**Finding the shear strain ε_xz that gives SiC (P6_3mc) a desired band gap**

To find out which shear strain ε_xz gives SiC (P6_3mc) a band gap of 1.98 eV, within 0.01 eV, we carry out a series of PBEsol calculations in the unnamed code. Calculations are available only at the following settings: 0, +0.4, +0.8, +1.2, +1.6 and +2 %.

The first run, at 0 %, gives 2.12 eV. Starting at the limit of the range, the first run gave too high a value. The remaining settings all lie on one side of it. Of these, +0.4 % comes next. Its run gives 2.10 eV. We are closer but not there yet, so the next run goes further, to +0.8 %. It yields 2.06 eV. A linear estimate from the last two points puts the target near +1.60 %, so we run at +1.6 %, the closest setting, and obtain 1.97 eV. With that, the target is met within the tolerance, and the search ends.